Search over biaxial strain in the (001) plane for a target minimum direct gap of ZrHfO4 (P-4m2)

Calculations with HSE06@PBE, performed in GPAW 26.7.0, were used to establish at which biaxial strain in the (001) plane the minimum direct gap of ZrHfO4 (P-4m2) came to 6.41 eV within a tolerance of 0.02 eV. The atomic positions and cell shapes were taken from an earlier relaxation with PBE. Runs were possible only at the following settings: -1, 0, +1 and +2 %.

Starting at 0 %, the calculation gave a value of 6.33 eV. Being too low, the result called for a second run, since one run alone did not indicate the direction. At +2 %, the value was 5.98 eV. As the last step led away from the target, the next calculation was carried out at -1 %, yielding 6.41 eV. This met the target of 6.41 eV within the tolerance, and no further runs were made.